Finding the pressure that gives LuNiSb (half-Heusler) a chosen density

For LuNiSb (half-Heusler) I look for the pressure at which the density comes to 10.183 g/cm³, within 0.030 g/cm³, using PBEsol calculations in CP2K. For this question I work with the settings 0, 2, 4 and 8 GPa only, because those are the ones at which a run can be done.

My first calculation is at 0 GPa. It gives 9.823 g/cm³. I have a value that is too low. Because pressure raises the density, the next setting to try is 4 GPa, and it yields 10.173 g/cm³. This is close enough to the target of 10.183 g/cm³, and the search ends after two runs.